Selecting among crystals that contain hafnium by their mean nearest-neighbour distance

The question here is which of 14 crystals that contain hafnium has a mean nearest-neighbour distance of 2.46 Å to within 0.04 Å. We calculate the mean nearest-neighbour distance candidate by candidate with MACE-MPA-0, using MACE 0.3.16. For guidance we list the known mean atomic mass of each candidate:

```
candidate	structure	mean atomic mass (u)
HfVCoSi2	I-4m2	68.9
Hf6GaPb	Pm-3	168.5
HfCrN2	P-3m1	64.6
HfSiO4	C2	45.1
ZrHfCuP	P2_1/m	91.1
Ca2HfRuO6	I4/m	45.6
Ba4HfNb3O12	Im-3m	59.9
Zr3HfSi2C2	Pm	66.5
ZrHfSi2O8	Imm2	37.8
HfGe2SnO6	P4/mmm	53.8
ZrHfCo4Si3Ge	Amm2	66.2
YZrHf2	P-6m2	134.3
Sr2HfTaO6	P4/mmm	63.1
Hf3GeO8	P3	61.3
```

Among crystals that contain hafnium, a higher mean atomic mass has mostly gone together with a larger mean nearest-neighbour distance in earlier results. This trend guides which candidate we try next. The first candidate is HfGe2SnO6, with a mean nearest-neighbour distance of 2.18 Å. Being below the target, this calls for a candidate with a higher mean atomic mass. HfVCoSi2, at 68.9 u, gives 2.44 Å. The result falls within the tolerance, so this is the crystal the search was after.